Matching a target effective hole mass within a set of crystals that contain mercury

The question is which of 10 crystals that contain mercury reaches an effective hole mass of 0.215 mₑ within 0.020 mₑ. Calculations with r2SCAN in GPAW address one candidate at a time. Earlier calculations give the following values of band gap for the candidates.

```
candidate     structure  band gap (eV)
Zn2CdHgTe4           Cm           0.85
Zn3Cd2HgS6           P1           1.67
MgCdHgS3           P3m1           1.20
Li2HgSiTeSe3         Cc           1.35
Cd2HgSeS2          Imm2           0.69
BeHgS2              R3m           1.23
Mg2Cd3Hg3Se8       P222           0.88
Zn3CdHg2S6           Cm           1.14
Li2HgI4             I-4           2.53
MgCdHg2SeS3          Pm           0.73
```

For crystals that contain mercury, earlier results indicate that band gaps and effective hole masses mostly rise together. Candidates are chosen accordingly.

1. Starting with Zn3Cd2HgS6, the calculation gives 0.398 mₑ.
2. Too high. Next is Zn3CdHg2S6, with the smaller band gap of 1.14 eV, giving 0.329 mₑ.
3. A candidate with a smaller band gap should bring the value down. The next one is Mg2Cd3Hg3Se8, whose band gap is 0.88 eV, and it gives 0.232 mₑ.

With a target of 0.215 mₑ, this crystal meets the criterion, and no further crystals are needed.